## Matching a wanted effective hole mass within crystals of space group C2/m

We seek a crystal among 9 crystals of space group C2/m with an effective hole mass of 1.13 mₑ, within 0.04 mₑ. The effective hole mass is computed for one candidate at a time. The calculations use PBEsol in the unnamed plane-wave code.

The band gaps below are taken from earlier calculations, one per candidate.

```
candidate    band gap (eV)
Li2AlGaO4              4.8
Sc4Al3N7               0.3
YIn4N5                 0.4
Y6AlGaN8               0.4
BaSrCd4P4              0.8
MgSn2Pb3Te6            0.5
LuGaO3                 2.8
Y2Si2S7                1.3
AlGaHgSe2              1.1
```

We limit the rule to crystals of space group C2/m. For these, earlier results show that a larger band gap mostly means a larger effective hole mass. The next candidate is chosen accordingly.

We start with MgSn2Pb3Te6. The result is 0.13 mₑ.

The value is too low. We choose LuGaO3, whose band gap is larger, at 2.8 eV. It returns 1.15 mₑ.

That is the crystal we wanted. The search took two runs.